The task is to find which of 11 single layers has an electron affinity of 4.886 eV, to within 0.070 eV. The electron affinity is calculated for one candidate at a time with rev-vdW-DF2 in CP2K 2026.2. The table below lists the band gap of every candidate, as obtained in earlier calculations.

| candidate | band gap (eV) |
|---|---|
| HfSeS | 0.83 |
| ZrS3 | 1.18 |
| YGeSbSe4 | 1.27 |
| ZrHfSe4 | 0.49 |
| ZrHfO4 | 4.51 |
| HfSnS4 | 0.21 |
| PbSe | 1.35 |
| HfTiN2Cl2 | 1.17 |
| TiS3 | 0.31 |
| HfS3 | 1.18 |
| InBrO | 2.17 |

Past results for single layers suggest that a larger band gap mostly means a smaller electron affinity, and this is used to guide the search.

1. Starting with HfSeS, the electron affinity comes out at 5.170 eV.
2. The value exceeds the target. We therefore moved to ZrS3, whose band gap is larger at 1.18 eV, and obtained 4.858 eV.

That identifies the crystal sought. The search is complete after two runs.